The aim was to find the pressure for which the effective hole mass of W3MoS8 (P-6m2) equals 0.64 mₑ to within 0.01 mₑ. To this end, GFN1-xTB calculations were run with tblite. Calculations can be performed only at the following settings: 0, 1.5, 3 and 6 GPa.

The first run, at 0 GPa, gave 0.70 mₑ. A value above the target was obtained in the first run, which used a setting at one end of the range. The search is therefore continued on the one remaining side, with 3 GPa. The result is 0.60 mₑ. According to a straight line through the last two runs, the target lies at about 1.8 GPa. The closest setting available, 1.5 GPa, gave 0.64 mₑ. The target of 0.64 mₑ is thus met within the tolerance, and the search is ended after three runs.